From a pool of 11 crystals that contain indium, one candidate at a time is calculated with PBE in the unnamed plane-wave code, with the goal of finding a minimum direct gap of 0.7 eV to within 0.1 eV.

The table below gives the formation energy of each candidate, taken from previous calculations.

| candidate | formation energy (eV/atom) |
|---|---|
| YScInN3 (Imm2) | -1.04 |
| LiInSnO4 (Pmc2_1) | -1.70 |
| KIn2AgTe4 (I-4) | -0.42 |
| Sc2InN3 (P-3m1) | -1.12 |
| AlGa4In3P8 (Pm) | -0.37 |
| In6AsP5 (Cm) | -0.13 |
| GaIn2BN4 (Pm) | 0.06 |
| In2SiGeO7 (Cm) | -1.90 |
| ScAlIn2N4 (P2/m) | -0.48 |
| Sc3Al2InN6 (P4mm) | -1.15 |
| CsInBrF2 (Imm2) | -2.07 |

In the case of crystals that contain indium, earlier work shows that a higher formation energy is largely associated with a smaller minimum direct gap, and the search is steered accordingly. The first candidate, In6AsP5, gives a minimum direct gap of 0.3 eV. As this falls short of the target, a crystal with a lower formation energy is chosen next: KIn2AgTe4, with -0.42 eV/atom, which gives 0.5 eV. Joining the two most recent results with a straight line indicates a formation energy of roughly -0.71 eV/atom. ScAlIn2N4, at -0.48 eV/atom, is the closest remaining choice and returns 1.2 eV. On the basis of the results obtained and the rule guiding the search, the sought crystal is expected to have a formation energy between -0.48 eV/atom and -0.42 eV/atom. None of the remaining untested candidates falls within this interval, and the search therefore ends without a match after three runs. The closest result was obtained for KIn2AgTe4, at 0.5 eV.